**Matching the lattice parameter a of Ge (diamond) to a target value through the share of Ge replaced by Si**

The aim is a lattice parameter a of 5.4301 Å for Ge (diamond), within 0.0100 Å. The share of Ge replaced by Si required is searched for with PBEsol in Quantum ESPRESSO 7.5. Calculations are available for 0, 12.5, 50, 87.5 and 100 % only.

The first calculation, at 50 %, results in 5.5365 Å. The value exceeds the target, but the direction of change cannot be told from a single run. A further run at 12.5 % gives 5.6373 Å. A linear estimate from the last two runs places the target at about 90 %, so the nearest available setting, 87.5 %, is used. It gives 5.4577 Å. A straight line through the last two runs reaches the target at about 99 %. The nearest available setting, 100 %, gives 5.4322 Å. This result lies within the tolerance, so no further runs are made.